Among 11 crystals of space group C2/m that contain silicon, a crystal with a formation energy of -0.45 eV/atom, within 0.10 eV/atom, was sought. Candidates were calculated one after another using PBE+U in VASP 6.6.1. For each candidate, volume per atom was available from earlier calculations and is shown here.

```
candidate      volume per atom (Å³)
Sr9Gd2Mg2Si10                  26.9
Eu2Er4Al2Si7                   20.7
Gd3FeSi3                       20.4
Cr2Si2O7                       10.9
LiEu2Si3                       22.6
MgFe3Si2O8                     11.2
Lu2CoSi4O12                    12.3
Gd2CoSi2                       19.5
Lu2NiSi4O12                    12.2
Y2NiSi4O12                     12.6
GdAgSi2                        19.8
```

Candidates were picked using a trend seen in earlier results for crystals of space group C2/m that contain silicon, where those with a larger volume per atom mostly showed a higher formation energy. Starting with MgFe3Si2O8, the result was -2.47 eV/atom. To bring the value up toward the target, Gd2CoSi2 was taken next for its larger volume per atom of 19.5 Å³. The result was -0.71 eV/atom. The last two results, joined by a straight line, suggested a volume per atom of about 20.7 Å³. The next run was therefore for Eu2Er4Al2Si7, at 20.7 Å³, and gave -0.56 eV/atom. A straight line through the last two results gave about 21.6 Å³ for the volume per atom at the target. The candidate left closest to this was LiEu2Si3, at 22.6 Å³, and it gave -0.47 eV/atom. With a result within the tolerance around the target of -0.45 eV/atom, this crystal was taken as the match after four runs.